## Finding a crystal with the right ionisation energy among films that contain germanium

Our question: among 12 films that contain germanium, which one has an ionisation energy of 6.136 eV, to within 0.200 eV? Each candidate is calculated separately with HSE06@PBE in GPAW 26.7.0. The geometry of each crystal comes from an earlier relaxation with PBEsol, a separate method. From earlier calculations, we already know the band gap of each candidate. They are listed here.

```
candidate      crystal structure                    film  band gap (eV)
CdGeP2(110)                I-42d                   4.0 Å          1.922
Zn2GeO4(110)               I-42d                  12.6 Å          3.823
MgGeO3(001)                 C2/c                  10.2 Å          4.412
Ge3TeSeS(010)                 Cm                   5.9 Å          0.913
K2GeF6(10-10)              P-3m1                   9.7 Å          8.313
Ge4SnTe5(010)                 Cm                   8.4 Å          0.833
GeSe(11-20)                  R3m                   9.8 Å          0.861
GeSnO4(110)               I4_1md                   4.6 Å          3.667
HfGeO4(001)               I4_1/a                  10.5 Å          5.608
SiGe5(010)                  Imm2        18.0 Å, H-capped          1.175
Ge2PbSe3(001)                  –  9 Å, Ge at the surface          1.085
GePbSe2(110)                   –  9 Å, Ge at the surface          1.133
```

When we look at earlier results for films that contain germanium, a larger band gap tends to go with a higher ionisation energy. That gives us a sensible way to choose.

To begin, we take MgGeO3(001), which gives 7.689 eV. The result is above the target. Following the rule of thumb, we move to a smaller band gap and choose CdGeP2(110) (1.922 eV), which gives 6.048 eV. This crystal matches the target closely enough, and the search is complete.